Picking one of the crystals that contain cobalt by its density of states near the Fermi level

The target was a density of states near the Fermi level of 0.519 states/eV per atom, within 0.040 states/eV per atom, and the candidates were 15 crystals that contain cobalt. I calculated them one at a time with PBE in FLEUR MaX-R8.1. I used structures that had been relaxed beforehand with PBEsol. Each candidate's mean atomic mass was known in advance and is given here.

| candidate | mean atomic mass (u) |
|---|---|
| Co2P (antifluorite) | 50 |
| Co2Cu3 (R-3m) | 62 |
| NbCoNiRu (Pmmm) | 78 |
| Ta2Co (antifluorite) | 140 |
| CoCuSiGe (Pm) | 56 |
| AlCo2Ag (P4/mmm) | 63 |
| CoPd (P-3m1) | 83 |
| NbCoNiIr (Pmmm) | 101 |
| HfCo (CsCl type) | 119 |
| In2Co2NiAu (P3m1) | 101 |
| MnCo (CsCl type) | 57 |
| CoPt2Rh (C2/m) | 138 |
| CoNiSi2 (Pmn2_1) | 43 |
| Sc6CoTe2 (P-62m) | 65 |
| TiCo4W (F-43m) | 78 |

I relied on a trend seen in earlier results for crystals that contain cobalt: a higher mean atomic mass mostly came with a higher density of states near the Fermi level.

I started with NbCoNiIr, which gave 0.617 states/eV per atom. The result was above the target, so the next candidate needed a lower mean atomic mass. I chose CoPd (83 u), which gave 0.803 states/eV per atom. The step to CoPd led away from the target, against expectation, so the mean atomic mass did not tell the whole story. The search continued. Since the value was too high, I went for MnCo, with a lower mean atomic mass of 57 u. It came out at 0.867 states/eV per atom. The step to MnCo led away from the target, against expectation, so the mean atomic mass did not tell the whole story. The search continued. Since the value was too high, I went for CoNiSi2, with a lower mean atomic mass of 43 u. It came out at 0.335 states/eV per atom. From a linear estimate based on the last two results, the target corresponded to a mean atomic mass of roughly 48 u. The closest remaining candidate was Co2P, at 50 u, which gave 0.505 states/eV per atom. With this crystal inside the tolerance, the search was complete after five runs.